The aim is to find the biaxial strain in the (0001) plane at which W4Se5S3 (P3m1) has a band gap of 0.423 eV, within 0.020 eV. The runs were made with optB86b-vdW in VASP. The crystal structures had been relaxed with PBE+D3(BJ) before these calculations. Runs are possible at -2, -1, 0, +1 and +2 %, and not at any setting in between.

The result of the first run, at -2 %, is 0.773 eV. The first run used a setting at one end of the available range, and its result was too high. Only settings on one side of it remain, so the next run uses 0 %, which gives 0.750 eV.

The last step went the right way but not far enough, so the next run is at +1 %, further on. It gives 0.602 eV. A linear estimate from the last two results places the target near +2.2 %, so the next run is at +2 %, the closest setting. It gives 0.425 eV. The result lies within the tolerance, and the search stops here.